We look for the biaxial strain in the (0001) plane at which the density of Cd2TeSe (P3m1) reaches 5.90 g/cm³ within 0.01 g/cm³, and answer this with bond-order calculations in LAMMPS. The available settings are -1.6, -0.8, 0, +0.8 and +1.6 %, and no others.

We start at 0 % and obtain 5.84 g/cm³.

The current result is too low. It is known that stretching a crystal usually lowers its density. The search accordingly steps to -0.8 %, where the value becomes 5.90 g/cm³.

The value falls within the tolerance, and the search concludes here.